# Tuning the volume per atom of Mg3Mn4O7 (Immm) through the biaxial strain in the (100) plane

This search looks for the biaxial strain in the (100) plane that gives Mg3Mn4O7 (Immm) a volume per atom of 9.860 Å³, within 0.020 Å³. Each run is a calculation with rigid-ion Morse in LAMMPS 22 Jul 2025. The calculations could be run only at -3.6, -2.4, -1.2 and 0 %.

A first run at -1.2 % returns 10.166 Å³. The result is too high. Basic physics says that stretching a crystal usually gives it more volume. This makes -3.6 % the sensible next setting. It returns 9.862 Å³. It lies within the tolerance of the target. No further run is needed.